To find which of 14 crystals of space group I4/mmm that contain chlorine reaches a volume per atom of 31.305 Å³ to within 0.800 Å³, candidates were calculated in turn using PBEsol as implemented in GPAW. The following table lists the candidates with their previously known mean atomic masses.

| candidate | mean atomic mass (u) |
|---|---|
| Rb2CdCl4 | 60.74 |
| Cs2AlInBr2Cl4 | 70.92 |
| Ba2CuI2Cl4 | 81.53 |
| Ca2CuCl2O2 | 35.23 |
| Ca2FeCl2O2 | 34.13 |
| CsAuI2Cl | 123.83 |
| Ca2ZnCl2O2 | 35.49 |
| Ba2MgI2Cl4 | 77.17 |
| Cs2CuCl4 | 67.31 |
| K2HgCl2F2 | 55.38 |
| Cs2CaCl4 | 63.96 |
| Ca2CoCl2O2 | 34.57 |
| Li3ICl2 | 36.44 |
| Li3BrCl2 | 28.60 |

The choice was guided by earlier results for crystals of space group I4/mmm that contain chlorine, in which a higher mean atomic mass usually accompanied a larger volume per atom.

1. A calculation for Ca2CoCl2O2, the first candidate, yields 15.492 Å³.
2. Too low a value calls for a higher mean atomic mass, so Ba2CuI2Cl4, with 81.53 u, follows and gives 32.990 Å³.
3. A straight line through the last two results puts the target at a mean atomic mass of about 77.01 u. Of the remaining candidates, Ba2MgI2Cl4 comes closest with 77.17 u, and it gives 36.143 Å³.
4. The outcome for Ba2MgI2Cl4 runs counter to the expected trend, so the mean atomic mass cannot be the sole guide. Since the value exceeds the target, the next candidate is Rb2CdCl4, whose mean atomic mass is lower at 60.74 u. Its result is 30.660 Å³.

This crystal is therefore the one that was sought, and the search ended there.